Finding the biaxial strain in the (110) plane at which Ti4CoNiCu2 (P4mm) reaches a wanted density

Using VASP with PBE, we search for the biaxial strain in the (110) plane at which the density of Ti4CoNiCu2 (P4mm) equals 6.197 g/cm³, allowing 0.010 g/cm³. Runs can be performed at 0, +1.2, +2.4 and +3.6 %, but not at any intermediate setting.

Starting at 0 %, we obtain 6.466 g/cm³. Because stretching a crystal usually lowers its density, a value that is too high points toward +1.2 %. That run gives 6.376 g/cm³. Drawing a straight line through the latest two points puts the target near +3.6 %. At +3.6 %, the closest setting, the result is 6.201 g/cm³. The result falls within the tolerance, and no further runs are needed.

The runs are gathered in the table that follows, in the order they were performed.

| strain (%) | density (g/cm³) |
|---|---|
| 0 | 6.466 |
| 1.2 | 6.376 |
| 3.6 | 6.201 |